The task is to find the biaxial strain in the (001) plane at which CdTe (zinc blende) has a band gap of 0.314 eV, to within 0.007 eV. The band gap is calculated with PBEsol+SOC in Elk 10.4.9. The crystal structures were relaxed beforehand with PBEsol. Runs are possible at 0, +1, +2 and +3 % and at no other setting.

The search begins with a run at 0 %, which gives 0.360 eV. Next comes +2 %, which gives 0.269 eV. It is chosen because the first run, made at the extreme setting, gave a value that was too high, so only settings on the opposite side are left to try. From a straight line through the two latest points, the target should be near +1.0 %. At +1 %, the nearest possible setting, we get 0.315 eV. Since this value lies within the tolerance, no further run is needed.